Calculations with PBEsol in the unnamed plane-wave code were run on one candidate at a time to find which of 10 films with (11-20) faces had an ionisation energy of 5.46 eV, within 0.06 eV.

Earlier calculations had already given band gap for every candidate. These values are listed below.

| candidate | crystal structure | film | band gap (eV) |
|---|---|---|---|
| MgPbO3(11-20) | R3c | 10.8 Å | 0.882 |
| GaAlN2(11-20) | R3m | 9.4 Å | 2.040 |
| Mg2TeS(11-20) | P3m1 | 8.6 Å | 2.511 |
| Al4GaSb5(11-20) | R3m | 8.7 Å | 0.622 |
| Zn5Te3S2(11-20) | R3m | 6.1 Å | 1.725 |
| ZrZnN2(11-20) | P3m1 | 4.9 Å | 1.697 |
| ScAl2InN4(11-20) | P3m1 | 5.0 Å | 1.211 |
| GeSn(11-20) | P3m1 | 4.3 Å, H-capped | 1.455 |
| VTl2CS(11-20) | P-6m2 | 3.5 Å | 0.332 |
| Ca6Pb4S5F10(11-20) | – | 10 Å, Pb at the surface | 2.256 |

The choice was guided by earlier results for films with (11-20) faces: in most of them, a larger band gap came with a higher ionisation energy.

The search began with GaAlN2(11-20), whose ionisation energy came out as 5.74 eV.

Being too high, the value called for a crystal with a smaller band gap. Zn5Te3S2(11-20), at 1.725 eV, was chosen and gave 5.48 eV.

This crystal met the tolerance, and the search ended with it. In total, two runs were made.